**Search for the biaxial strain in the (001) plane that gives SiGeN2O (Cm) a target minimum direct gap**

At which biaxial strain in the (001) plane does SiGeN2O (Cm) have a minimum direct gap of 4.253 eV? A deviation of up to 0.030 eV is accepted. The search uses PBE calculations run in GPAW 26.7.0. The crystal structures had been relaxed with PBEsol before these calculations. Calculations can be performed at -3.6, -2.4, -1.2 and 0 % and at no other setting.

The search starts at −3.6 %. The result is 4.680 eV.

The first run used a setting at one end of the range. Its result was too high. Only settings on one side now remain. The next run uses −2.4 %. It gives 4.468 eV.

The last two results define a straight line. It meets the target near −1.2 %. The next run is at −1.2 %, the nearest available setting, and gives 4.245 eV.

This lies within the tolerance. The search ends after three runs.